## Finding the biaxial strain in the (11-20) plane at which GaN (wurtzite) reaches a target in-plane stress

The aim of this numerical experiment is to find the biaxial strain in the (11-20) plane at which the in-plane stress of GaN (wurtzite) reaches 6.271 GPa, within 0.600 GPa, using Stillinger-Weber calculations in LAMMPS 22 Jul 2025. Within the present set of calculations, the setting can take only the values -1.6, -0.8, +0.8 and +1.6 %, and values in between are not accessible.

A first calculation at −0.8 % gives a value of −3.114 GPa. As the current result is too low and more stretching needs more tensile stress, the search continues on the side this indicates, with +0.8 %. That run gives 3.053 GPa. From a straight line through the last two points, the target should lie at about +1.63 %. The closest setting that can be used is +1.6 %, which yields 6.052 GPa. The result therefore agrees with the target of 6.271 GPa within the tolerance, and no further runs are needed.